To find the biaxial strain in the (0001) plane that brings the maximum atomic spin moment of Ti4FeCuIr2 (R-3m) to 0.0 μB (tolerance 0.1 μB), we ran a series of PBEsol calculations in VASP. Only the settings -2.25, -1.5, -0.75 and 0 % are accessible in the present set of runs.

Our initial setting of 0 % gives 0.9 μB. -0.75 % was tried next, because the first run, made at the end of the range of settings, gave a value that was too high and left candidates on one side only. It gave 0.8 μB. That step was correct in direction but too short. At -1.5 %, further on, the result is 0.6 μB. Continuing beyond the previous setting to -2.25 % gives 0.0 μB. Since this result is within the tolerance, no further runs were needed. In total, the search took four runs.